Goal: among 13 crystals that contain tantalum, find one with a shear modulus of 75 GPa within 5 GPa. Each candidate is calculated in turn with PET-MAD-S 1.6 using UPET.

From earlier calculations, each candidate has a known formation energy:

| candidate | formation energy (eV/atom) |
|---|---|
| Ta2SeS (P-6m2) | −0.55 |
| TaMo2 (Fmmm) | −0.07 |
| TaSi3Ge3C (Cm) | 0.36 |
| TiTaMoSi6 (P2) | −0.47 |
| TaRuGe (P-6m2) | −0.38 |
| Ta4NbC5 (R-3m) | −0.73 |
| TaNb3Sb2As2 (Cm) | −0.44 |
| TaV2B6 (R-3m) | −0.76 |
| TiTa5C6 (Pmmm) | −0.81 |
| Ta2AsP (Imm2) | −0.82 |
| TaAl5 (P-3m1) | −0.04 |
| TiTaAl2 (Amm2) | −0.37 |
| TiTaRu2 (P4/mmm) | −0.62 |

The choice is guided by earlier results for crystals that contain tantalum: where the formation energy is higher, the shear modulus is mostly lower. First up: TaSi3Ge3C, with a shear modulus of 25 GPa. Below target, so the search moves to a lower formation energy: TaAl5 at −0.04 eV/atom gives 28 GPa. Too low. Turning to a lower formation energy, the next candidate is TiTaAl2 (−0.37 eV/atom), which gives 45 GPa. With the value too low, TiTaRu2 is tried next for its lower formation energy of −0.62 eV/atom. Result: 77 GPa. After four runs, TiTaRu2 gives 77 GPa, which meets the target of 75 GPa.